# Finding a match for a given minimum direct gap in crystals of three elements

Which of these 12 crystals of three elements has a minimum direct gap of 0.91 eV, within 0.20 eV? We calculate the minimum direct gap one candidate at a time, using r2SCAN in the unnamed plane-wave code.

The table lists the mean nearest-neighbour distance for each candidate, from earlier calculations.

```
candidate,structure,mean nearest-neighbour distance (Å)
Ba2Nb2O7,C2/m,1.99
KInSe2,R-3m,2.92
MgGeAs2,I-42d,2.48
Si3GeO8,Immm,1.77
ZrSi2O6,C222,1.65
Lu2Ti2O7,Fd-3m,2.01
Al3Sb2As,P3m1,2.57
ScGa3N4,P-43m,1.98
NbAsO4,Pnna,1.82
MgZn2O3,P6_3mc,1.97
Al5InSb6,P3m1,2.69
NbSbO4,Pna2_1,1.92
```

The choice follows a trend seen in earlier results. For crystals of three elements, those with a larger mean nearest-neighbour distance mostly have a smaller minimum direct gap. NbAsO4 is calculated first and gives 3.20 eV. Too high. We choose MgGeAs2, with a larger mean nearest-neighbour distance of 2.48 Å. It gives 1.22 eV. Linear estimate from the last two results: mean nearest-neighbour distance near 2.58 Å. Closest remaining candidate: Al3Sb2As, at 2.57 Å. Result: 0.71 eV. The target was 0.91 eV. This crystal meets it, so the search stops.